The question is at what biaxial strain in the (010) plane the density of Si5GeN8 (Pm) equals 3.439 g/cm³, give or take 0.010 g/cm³. Each run is a PBEsol calculation in GPAW 26.7.0. The choice is limited to -1.2, 0, +1.2 and +2.4 %. Settings in between can't be run.

At +1.2 %, the result is 3.479 g/cm³. The value so far is too high. Since stretching a crystal usually lowers its density, the next setting to try is +2.4 %. It gives 3.413 g/cm³. The search ends without a match. The target of 3.439 g/cm³ falls between the results for +1.2 % and +2.4 %, two neighbouring settings, and neither result is close enough. +2.4 % comes nearest with 3.413 g/cm³. Interpolating linearly puts the target at about +1.9 %.